# Finding the strain along [010] under uniaxial stress that gives Ga2O3 (C2/m) a chosen band gap

We ask at which strain along [010] under uniaxial stress the band gap of Ga2O3 (C2/m) reaches 2.17 eV, within 0.01 eV, and answer with PBEsol calculations in the unnamed code. Here the calculation accepts only a few settings, namely -3, -1.5, 0, +1.5 and +3 %.

At 0 %, our first run yields 2.22 eV.

The result is above the target. To find the direction, we run at −1.5 % as well, and obtain 2.26 eV.

A straight line through the last two runs reaches the target at about +1.9 %. The nearest available setting is +1.5 %, which gives 2.17 eV.

This result meets the target within the tolerance, and the search ends.

The following table gathers each of these runs in the sequence we performed them.

```
strain (%)  band gap (eV)
0                    2.22
−1.5                 2.26
1.5                  2.17
```